# Band gap of MgO (rock salt) as a function of strain along [111] under uniaxial stress

The task is to find the strain along [111] under uniaxial stress at which the band gap of MgO (rock salt) reaches 4.399 eV, within 0.020 eV. LDA calculations in ABINIT provide the answer. A prior PBEsol relaxation fixes the structures used here. The available runs cover 0, +1, +2 and +3 % and no settings in between.

At 0 %, the first run yields 4.706 eV. The search opens at the extreme end of the range, and the result there is too high. That leaves settings on one side only. We run +1 % next and obtain 4.606 eV.

A linear estimate from the last two results points to roughly +3.1 %, so the next run goes to +3 %, the closest available setting, and returns 4.388 eV. That meets the target of 4.399 eV within the tolerance, and the search stops.